## Pressure as a control on the mean nearest-neighbour distance of TiTaNbRu3 (Pmm2)

The aim here is to find the pressure at which TiTaNbRu3 (Pmm2) attains a mean nearest-neighbour distance of 2.6250 Å, to within 0.0004 Å. The mean nearest-neighbour distance is computed with SevenNet-l3i5 in SevenNet. Calculations are available only at the following settings: 0, 2, 4 and 8 GPa.

A first calculation at 0 GPa gives a value of 2.6241 Å. With the extreme setting already giving too low a value, the search can only proceed in one direction. The next run therefore uses 4 GPa, and the value it gives is 2.6271 Å. From a linear estimate based on the last two runs, the target should lie near 1.2 GPa. A run at the nearest available setting, 2 GPa, gives 2.6251 Å. This meets the target of 2.6250 Å within the tolerance, which concludes the search after three runs.